We look for the biaxial strain in the (001) plane at which Sr2NbAlO6 (P4/mmm) has a volume per atom of 11.45 Å³, within 0.02 Å³, using LDA in GPAW. We can run the calculations at -1.6, -0.8, 0, +0.8 and +1.6 %, and at no other settings.

We start at 0 % and obtain 11.57 Å³.

Our value is too high. It is known that stretching a crystal usually gives it more volume. Following that, we try -0.8 % and obtain 11.45 Å³. This meets the target of 11.45 Å³ within the tolerance, so no further runs are needed. In total the search took two runs.